# Finding the strain along [100] under uniaxial stress that gives Si2SnO6 (C2) a chosen transverse strain

For Si2SnO6 (C2), the transverse strain depends on strain along [100] under uniaxial stress. Which value gives −0.223 %, within 0.020 %? MACE-MPA-0+D3(BJ) calculations in MACE decide. We may pick from -1, -0.5, +0.5 and +1 %. No other setting can be run.

The search begins at +0.5 %, with a result of −0.113 %. Our value is too high. Because a crystal that is stretched in one direction usually shrinks across it, the search moves toward +1 %. That run gives −0.232 %. It meets the tolerance. In total the search took two runs. Between the runs, an interpolation puts exactly −0.223 % at about +0.962 %.